### Search of crystals of space group Fd-3m that contain oxygen for a set value of density

This section records a search among 8 crystals of space group Fd-3m that contain oxygen for one with a density of 5.5 g/cm³, with a tolerance of 0.1 g/cm³. Candidates are calculated one after another with PBEsol using VASP.

For every candidate, the mean atomic mass is known in advance:

\begin{tabular}{lr}
\hline
candidate & mean atomic mass (u) \\
\hline
CsW2O6 & 66.3 \\
Zn2Re2O7 & 55.9 \\
Y2Mn2O7 & 36.3 \\
KOs2O6 & 57.3 \\
Lu2Sn2O7 & 63.6 \\
Cd2Ru2O7 & 49.0 \\
La2Zr2O7 & 52.0 \\
RbRe2O6 & 61.5 \\
\hline
\end{tabular}

The choice is guided by earlier results for crystals of space group Fd-3m that contain oxygen: within that group, those with a higher mean atomic mass mostly show a higher density.

Beginning with CsW2O6, the result is 7.2 g/cm³. The result is above the target, which points to a crystal with a lower mean atomic mass. Cd2Ru2O7, whose mean atomic mass is 49.0 u, gives 7.0 g/cm³. Too high, so the search moves to a lower mean atomic mass. Y2Mn2O7, at 36.3 u, yields 5.5 g/cm³. The crystal sought has therefore been found, after three runs.